**Which of the crystals that contain caesium has the wanted band gap**

Which of 14 crystals that contain caesium has a band gap of 4.872 eV, within 0.300 eV? To find out, I calculated the band gap with GLLB-SC in GPAW 26.7.0 for one candidate after another. All structures come from an earlier relaxation with PBEsol, and I used them as they were. The mean atomic mass of each candidate was already known. I list it below.

| candidate | structure | mean atomic mass (u) |
|---|---|---|
| Cs2TeI6 | Fm-3m | 128.31 |
| Cs2TeCl6 | Fm-3m | 67.35 |
| CsBe2BO3F2 | R32 | 27.53 |
| Cs2SnCl6 | Fm-3m | 66.36 |
| CsNbF6 | R-3 | 42.48 |
| Cs2LiVS4 | Fddd | 56.49 |
| Cs2NaYCl6 | Fm-3m | 59.04 |
| Cs2AgAsBr6 | Fm-3m | 92.80 |
| Cs2AgBiBr6 | Fm-3m | 106.21 |
| Cs2AgSbBr6 | Fm-3m | 97.49 |
| CsPbI3 | Amm2 | 144.16 |
| CsRbSnF6 | P3m1 | 50.12 |
| CsPbI3 | cubic perovskite | 144.16 |
| CsBr | CsCl type | 106.41 |

For crystals that contain caesium, the earlier data suggest a pattern: the mean atomic mass and the band gap mostly move in opposite directions. So when I needed a smaller band gap, I looked at candidates with a higher mean atomic mass.

1. The first candidate was CsNbF6. Its band gap came out as 9.111 eV.
2. The result was above the target, so the next run was Cs2AgAsBr6, with its higher mean atomic mass of 92.80 u. It gave 1.359 eV.
3. The last two results place the target at a mean atomic mass of about 70.00 u on a straight line. Nearest among the remaining crystals is Cs2TeCl6 (67.35 u), which gave 4.114 eV.
4. A linear estimate from the last two results points to a mean atomic mass of about 60.35 u. Among those left, Cs2NaYCl6 with 59.04 u comes closest, and its result was 8.760 eV.
5. A straight line through the last two results puts the target at a mean atomic mass of about 65.99 u. Of the candidates left, Cs2SnCl6 comes nearest with 66.36 u, and it gave 5.003 eV.

That matches the target of 4.872 eV within the tolerance, which makes this crystal the one sought. The search took five runs.